The aim is to find which of 11 crystals of space group C2/m has a minimum direct gap of 3.21 eV, within 0.10 eV, calculating one candidate at a time with HSE06@PBE in GPAW. As input, the calculations used structures previously relaxed with rev-vdW-DF2.

The table gives the known mean atomic mass of every candidate.

| candidate | mean atomic mass (u) |
|---|---|
| GaAlN2 | 31.2 |
| Sn2H2Se | 63.7 |
| SnPbBr4 | 107.6 |
| GaTlBr2Cl2 | 84.1 |
| Sn2TeSe | 111.0 |
| Pb2TeSe | 155.2 |
| CdSnI4 | 123.1 |
| AlB3N4 | 14.4 |
| WMoTe4 | 131.7 |
| GaInBr2Cl2 | 69.2 |
| GeSnBi4Te8 | 146.3 |

Guiding the choice is a rule from earlier results for crystals of space group C2/m: as mean atomic mass rises, minimum direct gap mostly falls. The search begins with CdSnI4, which gives 2.77 eV. Since the result is too low, SnPbBr4 is chosen next for its lower mean atomic mass of 107.6 u, and it gives 2.94 eV. Next, GaTlBr2Cl2 is chosen, since its mean atomic mass of 84.1 u lies nearest to the 83.0 u given by a straight line through the last two results. It gives 3.04 eV. From the last two results, a straight line points to a mean atomic mass of about 44.2 u. Closest to that is GaAlN2, with 31.2 u, which gives 3.22 eV. Here the result is within the tolerance around the target 3.21 eV, so this is the crystal sought.